This workflow searches 12 crystals of four elements for a mean nearest-neighbour distance of 2.7918 Å, accepting results within 0.0600 Å. Each candidate is calculated in turn with PET-OMAD-S in UPET.

The candidates, with their known values of mean atomic mass, are as follows.

```
candidate           mean atomic mass (u)
YAl2GaN4 (Cmmm)                    33.58
TaNb2WP4 (R3m)                     84.31
Mg3Ag2P2S (P4/mmm)                 47.83
BaPbTeSe (R3m)                    137.78
CoIrSiGe (P2_1)                    87.97
Y3Al2BN6 (P3m1)                    34.63
TlAu3IN (P3m1)                    156.03
Sc3GaIn2N6 (C2/m)                  43.19
ScAl2B5N8 (Cm)                     16.56
Hf2SiGeS2 (P-4m2)                  86.97
Al2BAsN4 (Cm)                      24.47
Cs2AgBiI6 (Fm-3m)                 134.41
```

In earlier results for crystals of four elements, crystals whose mean atomic mass is higher mostly have a mean nearest-neighbour distance that is larger as well. This trend steers the search. The calculation for CoIrSiGe, the first candidate, yields a mean nearest-neighbour distance of 2.3817 Å. Since the value is too low, BaPbTeSe is tried next because of its higher mean atomic mass of 137.78 u. Its result is 3.1959 Å. The result lies above the target. We therefore move to a lower mean atomic mass and try Cs2AgBiI6 (134.41 u), which gives 3.1907 Å. The search ends here without a match. On the basis of the results so far and the rule guiding the search, the wanted crystal should have a mean atomic mass between 87.97 u and 134.41 u, but none of the candidates not yet calculated falls in that range. The closest result was that of Cs2AgBiI6, at 3.1907 Å.